## Finding the biaxial strain in the (010) plane that gives AlIn2Cu3O6 (C2/m) a chosen minimum direct gap

Calculations with PBEsol in GPAW 26.7.0 are used to find the biaxial strain in the (010) plane at which the minimum direct gap of AlIn2Cu3O6 (C2/m) comes to 1.160 eV, within 0.020 eV. Calculations can be run only at the settings 0, +1.5, +3 and +4.5 %, so the answer has to be taken from among these values.

At +3 %, the first run yields 0.997 eV. This is too low. With only one run, the direction is not yet known, so a second run is made at +1.5 %. It gives 1.163 eV.

Since this falls within the tolerance, the search is complete after two runs. An interpolation between the runs places the exact value of 1.160 eV at about +1.53 %.